Selection from crystals that contain cadmium on the basis of mean nearest-neighbour distance

The task is to find which of 9 crystals that contain cadmium has a mean nearest-neighbour distance of 2.812 Å, to within 0.020 Å. The mean nearest-neighbour distance is calculated for one candidate at a time with vdW-DF-cx in SIESTA.

The mean atomic mass of each candidate is already known and is listed below.

```
candidate,structure,mean atomic mass (u)
Cd8SeS7,P2/m,75
Cd2Pb,antifluorite,144
Mg2Cd3O5,I-4m2,47
ZnCdBi4,F222,169
Zn3Cd3Te2Se2S2,Pm,84
LiCdBi,half-Heusler,109
CdAuSn2,P-3m1,137
CdTe,zinc blende,120
CdPbS2,Cm,96
```

Earlier results for crystals that contain cadmium show that those with a higher mean atomic mass mostly have a larger mean nearest-neighbour distance. This guides the choice of candidates.

The first candidate is Mg2Cd3O5, with a mean nearest-neighbour distance of 2.099 Å. This is below the target, so a crystal with a higher mean atomic mass was chosen next: Cd2Pb, whose mean atomic mass is 144 u. It gives 3.032 Å. From the last two results, a linear estimate puts the target at a mean atomic mass of roughly 121 u. Among those left, CdTe is nearest with 120 u. It yielded 2.812 Å. That matches the target of 2.812 Å, so this is the crystal being looked for.